The surface energy of films with (010) faces: looking for a match

Here we ask which of 9 films with (010) faces comes within 0.1 J/m² of a surface energy of 0.8 J/m². Calculations with SevenNet-0+D3(BJ) in SevenNet are run for one candidate after another. From earlier calculations, we already know the mean nearest-neighbour distance of each candidate. The table below lists these values.

| candidate | crystal structure | film | mean nearest-neighbour distance (Å) |
|---|---|---|---|
| Sr2ZnBiP(010) | P2_1/m | 6.7 Å | 2.6501 |
| ZrGeO4(010) | Cmmm | 13.5 Å | 1.9393 |
| TiSiO4(010) | Cmmm | 9.5 Å | 1.8174 |
| Sc2TiSiO7(010) | Cm | 8.8 Å | 1.7825 |
| TiGeO4(010) | Cmmm | 12.9 Å | 1.8750 |
| YTaO4(010) | P2/c | 16.3 Å | 1.9753 |
| AlIn2SbAs2(010) | Imm2 | 4.3 Å | 2.5800 |
| NbNO(010) | P2_1/c | 10.0 Å | 1.9845 |
| Si2CN4(010) | P2_1/m | 4.1 Å | 1.5167 |

For films with (010) faces, earlier results point to an opposite trend: a larger mean nearest-neighbour distance mostly means a lower surface energy. That trend guides our choice. The first candidate is TiSiO4(010), and its surface energy comes out at 1.4 J/m². The result is above the target. We therefore move to a larger mean nearest-neighbour distance and try NbNO(010) (1.9845 Å), which gives 2.6 J/m². With NbNO(010) we ended up further from the target, contrary to the rule of thumb. Clearly mean nearest-neighbour distance does not decide everything, and we continue. We are too high, which points to a crystal with a larger mean nearest-neighbour distance. With 2.6501 Å, Sr2ZnBiP(010) fits, and it gives 0.8 J/m². With that, this crystal meets the target of 0.8 J/m², and no further candidates need checking.